Search for the share of Se replaced by Te that brings the lattice parameter a of Sb4Se3S3 (P2_1/m) to 11.4809 Å, within 0.0300 Å, using r2SCAN+D3(BJ) calculations in VASP. Calculations are limited to the settings 0, 16.7, 66.7, 83.3 and 100 %.

Starting at 83.3 % gives 11.5969 Å. Too high so far, and one run does not show which way to move. Second run at 16.7 %: 11.3950 Å.

A straight line through the last two runs reaches the target at about 45 %. Nearest available setting is 66.7 %, which gives 11.5435 Å. The target of 11.4809 Å lies between the results of the neighbouring settings 16.7 % and 66.7 %. Both fall outside tolerance, so the search stops here. 66.7 % is the nearer, at 11.5435 Å. A straight line between them meets the target at roughly 46 %.

All runs described above are listed below in the order in which they were made.

```
share replaced (%)    a (Å)
83.3                11.5969
16.7                11.3950
66.7                11.5435
```